Among 13 crystals of two elements, one is sought whose elastic constant C11 equals 43.32 GPa, to within 10.00 GPa. Candidates are calculated one after another with MACE-MPA-0, using MACE 0.3.16. Earlier calculations provide the volume per atom of each candidate, as listed in the following table.

\begin{tabular}{lr}
\hline
candidate & volume per atom (Å³) \\
\hline
PtMo3 (Cu3Au type) & 15.66 \\
MgSe (rock salt) & 20.80 \\
Ta5Mo3 (P4/mmm) & 17.17 \\
LuS (rock salt) & 19.72 \\
In3Rh2 (P-3m1) & 19.92 \\
TiPt3 (Cu3Au type) & 15.33 \\
Fe3As (Cu3Au type) & 12.15 \\
Al3Mo (I4/mmm) & 14.55 \\
CuRh (WC type) & 13.31 \\
Ni4Pd (R-3m) & 11.98 \\
SiGe (P-6m2) & 21.84 \\
GePb9 (R3m) & 40.34 \\
LiHg (CsCl type) & 18.48 \\
\hline
\end{tabular}

Prior results for crystals of two elements suggest that the elastic constant C11 is mostly lower where the volume per atom is larger, and the search makes use of this relation.

1. The first calculation concerns Ta5Mo3 and yields an elastic constant C11 of 417.08 GPa.
2. Since the value exceeds the target, the search turns to a crystal with a larger volume per atom, namely GePb9 (40.34 Å³). The result is 36.53 GPa.

The value lies within the tolerance of the target, and the crystal sought has been identified after two runs.